**Search for a target lattice parameter c among crystals of the WC type**

Using MS2 in GPAW 26.7.0, the lattice parameter c is calculated for candidates from a set of 10 crystals of the WC type, one after another, until one reaches 4.725 Å within 0.070 Å. The mean atomic mass of each candidate is already known and is listed in the table below.

| candidate | mean atomic mass (u) |
|---|---|
| GaP | 50.35 |
| TaS | 106.50 |
| AgAu | 152.42 |
| TiV | 49.40 |
| CuAg | 85.71 |
| AgPd | 107.15 |
| MoP | 63.46 |
| TiN | 30.94 |
| MoN | 54.98 |
| WN | 98.92 |

Among crystals of the WC type, a higher mean atomic mass has mostly gone with a larger lattice parameter c in earlier results, and the search makes use of this.

The first calculation is made for MoP and yields 3.193 Å. The result lies below the target, so the search turns to AgAu, whose mean atomic mass of 152.42 u is higher. Its calculated value is 4.733 Å. That result is within the tolerance, so this is the crystal that was sought.